# Matching a chosen density of states near the Fermi level within a set of crystals of space group Pm

The question here is which of 9 crystals of space group Pm has a density of states near the Fermi level of 0.408 states/eV per atom, within 0.008 states/eV per atom. We calculate the density of states near the Fermi level one candidate at a time, with r2SCAN+rVV10 in VASP 6.6.1. We started from structures that had been relaxed with PBE+D3(BJ). To guide the choice, here is the known mean atomic mass of each candidate.

```
candidate	mean atomic mass (u)
HfSnP2Br2	86.49
HfPtTe2Se2	131.12
ZrHfTe2Se2	113.81
TaMoS4	67.52
GaAsSe2S2	61.12
VBiAs2Cl2	80.11
HfSnP2I2	102.16
SiSnTe2S2	77.69
VGaSe2S2	57.12
```

Among crystals of space group Pm, a higher mean atomic mass has mostly gone with a lower density of states near the Fermi level in earlier results, and the search uses this to choose candidates.

Our first calculation is for HfSnP2I2, with a result of 0.258 states/eV per atom.

Too low, so we pick a candidate with a lower mean atomic mass. TaMoS4 has 67.52 u and gives 0.403 states/eV per atom.

So TaMoS4 is the crystal we were looking for, with a value of 0.403 states/eV per atom, found in two runs.